To find the share of In replaced by Ga that brings the Debye temperature of In2CdS4 (Ama2) to 221.7 K (within 2.0 K), a series of PET-MAD-S 1.6 calculations was run in UPET 0.3.1. Only the following settings can be checked: 25, 50, 75 and 100 %.

Starting at 100 % yields 268.4 K. The first run used the setting at one end of the range, and its value came out too high. Only settings on one side remain, so 75 % is next. It gives 254.6 K. From the last two points, a linear estimate places the target at about 15 %. The run at 25 %, the closest setting, returns 222.2 K. The result meets the target (221.7 K) within tolerance. Search complete.